### Finding a target mean nearest-neighbour distance among crystals of three elements

Out of 9 crystals of three elements, we want one whose mean nearest-neighbour distance comes to 2.65 Å, with a tolerance of 0.01 Å. The mean nearest-neighbour distance is computed with rev-vdW-DF2 in VASP, one candidate after another. We already know the mean atomic mass of all candidates. Here it is:

| candidate | structure | mean atomic mass (u) |
|---|---|---|
| AsSI | Pnma | 78 |
| Al2Ge2Se5 | P-3m1 | 66 |
| MgPbS2 | P3m1 | 74 |
| Zr3WSe8 | Pmm2 | 91 |
| GaInTe2 | Cm | 110 |
| GeSn2C2 | Imm2 | 67 |
| W4Te7Se | P3m1 | 142 |
| Mo2Sn3S10 | C2/m | 58 |
| Al2PI | P-6m2 | 53 |

Among crystals of three elements, a higher mean atomic mass mostly goes with a larger mean nearest-neighbour distance, according to earlier results. That helps us decide which candidate to try.

First we calculate MgPbS2 and get 2.55 Å.

The value is below the target, so we go to a higher mean atomic mass. Zr3WSe8, with 91 u, gives 2.65 Å.

With this result, the crystal we were after has been found.